Sought is a crystal among 11 crystals that contain selenium whose volume per atom lies within 0.3 Å³ of 21.4 Å³. Calculations use PET-OMat-S in UPET 0.3.1, one candidate after another.

The table gives the known mean atomic mass of the candidates:

| candidate | mean atomic mass (u) |
|---|---|
| Mg2ZnCd2Se2S3 (Cm) | 59.29 |
| Sc2SeC (R3m) | 45.22 |
| In2Se3 (Immm) | 93.31 |
| Zn6TeSe3S2 (Cm) | 68.41 |
| TiSeSN2 (I-4m2) | 37.38 |
| Zn3TeSeS (P3m1) | 72.46 |
| Hg2SeS (R-3m) | 128.05 |
| NaLiBi2Se4 (P4mm) | 95.47 |
| Cd5TeSe3S (Pm) | 95.86 |
| MgHg3Ge2Se8 (C2) | 100.22 |
| MgHfAg2Se4 (P-3m1) | 91.80 |

Since earlier results for crystals that contain selenium mostly pair a higher mean atomic mass with a larger volume per atom, this trend directs the search.

The first candidate is TiSeSN2, with a volume per atom of 14.6 Å³.

Too low. Next is MgHfAg2Se4, chosen for its higher mean atomic mass of 91.80 u, and it gives 25.4 Å³.

A straight line through the last two results puts the target at a mean atomic mass of about 71.64 u. Of the crystals left, Zn3TeSeS comes nearest (72.46 u) and gives 24.4 Å³.

Above the target: a lower mean atomic mass is needed, and Mg2ZnCd2Se2S3, at 59.29 u, gives 25.0 Å³.

With Mg2ZnCd2Se2S3, the result moved away from the target, which the rule of thumb did not predict. Mean atomic mass is not everything, and the search continues. Since the value is too high, the search moves to a lower mean atomic mass. The choice is Sc2SeC (45.22 u), which gives 21.3 Å³.

Since this result meets the target within the tolerance, this crystal is the answer.